### Which of the crystals of the CsCl type that contain vanadium has the wanted Young's modulus

Aim: among 8 crystals of the CsCl type that contain vanadium, find one with a Young's modulus of 81 GPa, within 5 GPa. Candidates are calculated one by one with PBEsol in VASP. The mean nearest-neighbour distance of every candidate is known from earlier calculations and listed below.

```
candidate  mean nearest-neighbour distance (Å)
HfV                                       2.82
VFe                                       2.46
VMn                                       2.46
ZrV                                       2.85
VMo                                       2.63
VCr                                       2.49
TaV                                       2.71
VW                                        2.64
```

The choice is guided by earlier results for crystals of the CsCl type that contain vanadium: a larger mean nearest-neighbour distance has mostly come with a lower Young's modulus.

The first candidate, VW, gives 193 GPa. To come down, the next choice is ZrV, whose mean nearest-neighbour distance of 2.85 Å is larger. It gives 79 GPa. This is the crystal that was wanted, and the search ends.